## Screening crystals with the rock-salt structure by refractive index

Which of 11 crystals with the rock-salt structure reaches a refractive index of 2.420, within 0.040? We answer by computing candidates in turn with PBE in Quantum ESPRESSO 7.5. Earlier calculations give the minimum direct gap of each candidate, as listed below.

```
candidate,minimum direct gap (eV)
CaSe,2.991
AgI,2.275
AgCl,2.897
BaSe,2.204
CaS,3.183
MgS,3.621
CsCl,4.863
NaBr,4.059
KH,3.435
SrTe,2.506
NaF,6.023
```

Earlier results for crystals with the rock-salt structure show that a larger minimum direct gap mostly goes with a lower refractive index. This trend guides the choice of candidates.

Our first candidate, AgCl, yields 2.228.

This falls short of the target. The next candidate has a smaller minimum direct gap. We choose SrTe, with 2.506 eV, which yields 2.442.

This crystal is therefore the one sought, and the search ends.